Among 9 films that contain antimony, a crystal with an ionisation energy of 5.08 eV, within 0.02 eV, is sought. Calculations with PBE in CP2K 2026.2 are carried out for one candidate after another. The structures used here were obtained beforehand by relaxation with PBEsol.

For each candidate, the band gap had already been calculated. These values are collected in the table below.

```
candidate          crystal structure    film  band gap (eV)
Ga5SbAs2P2(100)                 Imm2   4.0 Å           0.85
Ga3Sb2As(100)                  I-4m2  10.6 Å           0.43
GaAlSb2(11-20)                  P3m1   4.3 Å           1.40
Al2GaSb3(010)                     Cm  13.0 Å           0.58
La2BiSb(11-20)                  R-3m   4.6 Å           0.68
CdSnSb2(11-20)                   R3m   4.6 Å           0.74
Ga4InSb5(11-20)                  R3m   8.8 Å           0.58
InSb(001)                       Pa-3   4.0 Å           1.37
GaIn4SbAs4(11-20)                R3m   4.3 Å           1.42
```

For films that contain antimony, earlier results indicate that the band gap and the ionisation energy mostly rise together. Candidates were therefore chosen on this basis. First, Ga3Sb2As(100) is calculated, giving an ionisation energy of 4.49 eV. The last value lies below the target. Moving to a larger band gap, Ga5SbAs2P2(100) (0.85 eV) is calculated, and 4.66 eV is obtained. A crystal with a larger band gap is required, as the last value is too low. InSb(001), whose band gap is 1.37 eV, yields 5.07 eV. The target of 5.08 eV is matched within the tolerance by this crystal, and the search was closed after three runs.